**Crystals of four elements with a prescribed mean nearest-neighbour distance**

Calculations with SevenNet-l3i5+D3(BJ) in SevenNet 0.13.0, one candidate at a time, are to find which of 11 crystals of four elements has a mean nearest-neighbour distance of 2.058 Å within 0.020 Å. For all candidates, the mean atomic mass is known in advance:

\begin{tabular}{lrr}
\hline
candidate & structure & mean atomic mass (u) \\
\hline
Al2GaInN4 & Cm & 36.82 \\
SrLa2SnO6 & R32 & 58.01 \\
BaCdSO & R3m & 74.45 \\
Zn5TeSe2S2 & I-4m2 & 67.66 \\
BaCa3Zr4O12 & P-42m & 40.72 \\
YTaBr7F & P1 & 84.82 \\
WMoSe2S2 & Pm & 83.64 \\
RbNaH2O2 & Pm & 23.75 \\
Ca4HfSn3O12 & P-1 & 44.35 \\
Zn2SiSnO6 & R3 & 37.35 \\
SrTi2PbO6 & P4mm & 48.65 \\
\hline
\end{tabular}

Among crystals of four elements, a higher mean atomic mass has mostly come with a larger mean nearest-neighbour distance in earlier results, which guides the selection.

The search starts with YTaBr7F, which gives 2.434 Å.

Since the result lies above the target, the next candidate should have a lower mean atomic mass. The choice is SrLa2SnO6 (58.01 u), giving 2.160 Å.

A straight line through the last two results puts the target at a mean atomic mass of about 48.03 u. Of the crystals left, SrTi2PbO6 comes nearest, at 48.65 u, and gives 2.050 Å.

This crystal matches the target, and the search ends here.